We ask at which pressure the minimum direct gap of MgO (P6_3/mmc) reaches 6.310 eV, within 0.030 eV, and answer this with calculations using PBE0@PBE in GPAW. We take the geometries from an earlier relaxation with PBEsol. Only the settings 0, 4, 8, 12 and 16 GPa enter the calculations, so the answer must come from among them.

The first run, at 0 GPa, gives 5.709 eV.

The initial run, at the extreme setting, undershoots. Since nothing lies further out, the search continues inward with 8 GPa, which returns 6.023 eV.

The two most recent runs define a straight line that meets the target at about 15.3 GPa. The run at 16 GPa, the nearest available setting, gives 6.293 eV.

With this result inside the tolerance, the search concludes.

The runs discussed above appear in order in the following table.

```json
[
  {"pressure (GPa)": 0, "minimum direct gap (eV)": 5.709},
  {"pressure (GPa)": 8, "minimum direct gap (eV)": 6.023},
  {"pressure (GPa)": 16, "minimum direct gap (eV)": 6.293}
]
```